### Tuning the volume per atom of CrNiSb (P-62m) by biaxial strain in the (0001) plane

The aim was to find the biaxial strain in the (0001) plane at which the volume per atom of CrNiSb (P-62m) came to 16.390 Å³, within 0.010 Å³. The runs used PET-OMat-S in UPET. Only a fixed set of settings was available for the simulations: -0.5, 0, +0.5 and +1 %.

The initial run was made at 0 % and gave 16.290 Å³.

The value so far was too low. Since stretching a crystal usually gives it more volume, the next run used +0.5 %, which gave 16.363 Å³.

Since the last step had not gone far enough, a run at +1 % followed. It gave 16.429 Å³.

Neither of the two neighbouring settings, +0.5 % and +1 %, gave a result within the tolerance, even though 16.390 Å³ lay between their values. The best of them was +0.5 %, with 16.363 Å³. A straight line between the two results met the target at roughly +0.70 %.